Which of 8 crystals that contain indium attains a band gap of 0.778 eV, within a tolerance of 0.030 eV? Candidates are calculated in turn, at the LDA level in SIESTA 5.4.2. The geometries used here are those obtained from an earlier relaxation with PBE. For each candidate, the mean atomic mass is available beforehand, as shown below.

```
candidate   structure  mean atomic mass (u)
In2GeTe2S2       Imm2                    89
AlGaIn2P4         R3m                    56
Y6ScInN8         C2/m                    50
In4Ni6AgPd       Pmm2                    85
In5BN6             Cm                    56
YSc2InN4         Cmmm                    44
AlInB2N4           Pm                    27
AlInSbAs         Pmm2                    85
```

The choice is guided by earlier results for crystals that contain indium, in which the band gap is mostly smaller where the mean atomic mass is higher. First in line is YSc2InN4, with a calculated band gap of 0.678 eV. Being too low, the result points towards a lower mean atomic mass. The choice falls on AlInB2N4 (27 u), which gives 0.769 eV. As the value lies within the tolerance of the target, this crystal is the one sought, found after two runs.